### Using strain along [0001] under uniaxial stress to steer Si2GeC (R3m) toward a chosen mean nearest-neighbour distance

This search concerns Si2GeC (R3m): which strain along [0001] under uniaxial stress gives a mean nearest-neighbour distance of 2.050 Å, within 0.001 Å? Each run is a PBE calculation in VASP. The settings available for the runs are -3, -1.5, 0, +1.5 and +3 %, and no others.

First setting: -1.5 %. Result: 2.039 Å. So far the result is too low. We know that stretching a crystal usually moves its atoms apart, so the next run uses +1.5 %. It gives 2.047 Å.

A linear estimate based on the last two runs gives +2.6 %. Next is +3 %, the closest available setting, with a result of 2.054 Å. The target of 2.050 Å lies between the results for +1.5 % and +3 %, which are neighbouring settings, but neither result is within the tolerance. The closest is +1.5 %, with 2.047 Å. A straight line between the two results reaches the target at about +2.1 %.